We look for the share of Te replaced by S at which VMo3Te8 (Pm) has a lattice parameter a of 6.09 Å, within 0.01 Å. All runs use rVV10 in the unnamed code. The available settings are limited to 0, 37.5, 50, 75 and 100 %.

Run 1 at 37.5 % gives 6.12 Å. The value is too high. With one run the direction is unknown, so we try 75 %, which gives 6.04 Å. A straight line through the last two runs reaches the target at about 52 %. The nearest available setting, 50 %, gives 6.09 Å. This is close enough to the target, and the search ends after three runs.